Aim: to find the biaxial strain in the (001) plane at which the mean nearest-neighbour distance of GeSn (Fmmm) reaches 2.779 Å, within 0.003 Å. Method: PBE calculations in CP2K. Calculations can be carried out at the following settings only: 0, +1.5, +3 and +4.5 %.

Run 1, at 0 %, gives 2.755 Å.

The current result is too low. It is known that stretching a crystal usually moves its atoms apart, so the search moves to +1.5 %, where the value is 2.779 Å. The value is within the tolerance, which ends the search after two runs.